## Which of the crystals that contain tin has the wanted volume per atom?

The task is to find, among 14 crystals that contain tin, a crystal whose volume per atom is 26.8 Å³ to within 0.8 Å³. I run MACE-MPA-0 calculations in MACE 0.3.16 for one candidate after another. As a guide, here is the known mean atomic mass of each candidate.

| candidate | structure | mean atomic mass (u) |
|---|---|---|
| MgCdSn2O6 | Pmn2_1 | 47 |
| SrHf2SnO6 | P4/mmm | 66 |
| Si2GeSnSe8 | P3 | 73 |
| MgGeSn2N4 | C2 | 49 |
| TiSiSnO6 | P1 | 32 |
| NaSn3 | Cu3Au type | 95 |
| InCu9SnSb | P4mm | 77 |
| TiSnO4 | I4_1md | 38 |
| Sn5C3 | P-43m | 79 |
| SnPN3 | Amm2 | 38 |
| Sc2Ni2Sn | P4/mbm | 65 |
| FeCuSn2O6 | R3 | 45 |
| Sn2Sb2Te3S2 | Cm | 103 |
| Si2GeSn3N8 | Pm | 43 |

For crystals that contain tin, earlier results suggest that the volume per atom is mostly larger where the mean atomic mass is higher. I let this guide the search.

The first candidate is TiSiSnO6. Its volume per atom comes out as 16.8 Å³. That is too low, so I turn to a crystal with a higher mean atomic mass: Sc2Ni2Sn, whose mean atomic mass is 65 u. It gives 17.1 Å³. Since the value is too low, I choose a crystal with a higher mean atomic mass, namely NaSn3 at 95 u. Its result is 26.6 Å³. NaSn3 meets the target with 26.6 Å³, after three runs.